Goal: a change in volume per atom of -6.535 % (within 0.300 %) for Na4MnSN2 (P4/mmm), to be reached by adjusting the pressure. All runs used SevenNet-l3i5 in SevenNet 0.13.0. Only the settings 1.5, 3, 4.5 and 6 GPa were available for runs.

Run 1 was made at 6 GPa and gave -8.398 %. The result of the first run, made at an end of the range of settings, was too low. That left only the settings on one side. 3 GPa was tried next and gave -4.701 %. From a straight line through the last two points, the target lay at about 4.5 GPa. At 4.5 GPa, the nearest available setting, the result was -6.707 %. That met the target within the tolerance. The search was closed after three runs.